To find which of 11 crystals of space group I-4 has a mean nearest-neighbour distance of 1.607 Å within 0.030 Å, candidates are calculated one at a time with PBEsol in GPAW 26.7.0.

Already available for all candidates is the mean atomic mass, listed here:

| candidate | mean atomic mass (u) |
|---|---|
| ZrHf2TiSe8 | 94.0 |
| WPb2TeO8 | 71.2 |
| LiGeBO4 | 22.1 |
| GaTlCu2S4 | 66.2 |
| Zr2HfSnSe8 | 92.6 |
| Ba2WTeO8 | 59.5 |
| Ag2GePbSe4 | 101.4 |
| CuAgHgSiS4 | 66.0 |
| GaInCdTe4 | 115.3 |
| MnGa2S4 | 46.1 |
| ZnSi2GeP4 | 39.8 |

In earlier results for crystals of space group I-4, mean atomic mass and mean nearest-neighbour distance have mostly risen together, a higher mean atomic mass going with a larger mean nearest-neighbour distance. This helps decide which candidate to try.

For the first candidate, Ag2GePbSe4, the result is 2.519 Å.

Since the value is too high, the search turns to a lower mean atomic mass, choosing ZnSi2GeP4 (39.8 u). It gives 2.289 Å.

To bring the value down, a crystal with a lower mean atomic mass is chosen: LiGeBO4, at 22.1 u. It gives 1.595 Å.

That matches the target of 1.607 Å, and the search stops with this crystal.